**Matching a target defect formation energy among gallium vacancies in crystals that contain nitrogen**

Among 11 gallium vacancies in crystals that contain nitrogen, one with a defect formation energy of 3.838 eV, within 0.300 eV, was sought. Candidates were calculated one after another with PBE, using VASP.

Earlier calculations had given the maximum shift of a host atom for each candidate, listed in the table below.

```
candidate  crystal structure                                      defect  max. shift of a host atom (Å)
ScAlGaN3                Imm2                Ga vacancy, cell of 29 atoms                            0.2
Al2Ga4PN5               P3m1  Ga vacancy (site 2 of 4), cell of 35 atoms                            0.4
AlGaAsN                 P3m1  Ga vacancy (4-fold site), cell of 31 atoms                            0.4
AlGa2N3               P6_3mc  Ga vacancy (site 2 of 2), cell of 35 atoms                            0.2
Ga3InN4                   Pm  Ga vacancy (site 3 of 3), cell of 31 atoms                            0.3
AlGa5P2N4               P3m1  Ga vacancy (site 1 of 5), cell of 35 atoms                            0.5
Al2GaBN4                Aem2                Ga vacancy, cell of 31 atoms                            0.1
GaIn3N4                 P3m1                Ga vacancy, cell of 31 atoms                            0.3
Ga3AlN4                   Cm  Ga vacancy (site 3 of 6), cell of 31 atoms                            0.2
AlGa3InN5                 Cm  Ga vacancy (site 1 of 3), cell of 29 atoms                            0.3
GaAlN2                 P-4m2                Ga vacancy, cell of 31 atoms                            0.2
```

Earlier results for gallium vacancies in crystals that contain nitrogen showed that those with a larger maximum shift of a host atom mostly had a lower defect formation energy, and this guided the choice of candidates.

The calculation for the Ga vacancy in GaAlN2, the starting candidate, gave 6.989 eV. The value lay above the target, so the Ga vacancy in Ga3InN4, with a larger maximum shift of a host atom (0.3 Å), followed. It gave 6.779 eV. The result was too high, so a crystal with a larger maximum shift of a host atom was taken next: the Ga vacancy in Al2Ga4PN5, whose maximum shift of a host atom is 0.4 Å. It gave 3.957 eV. The crystal therefore met the requirement, and the search stopped here.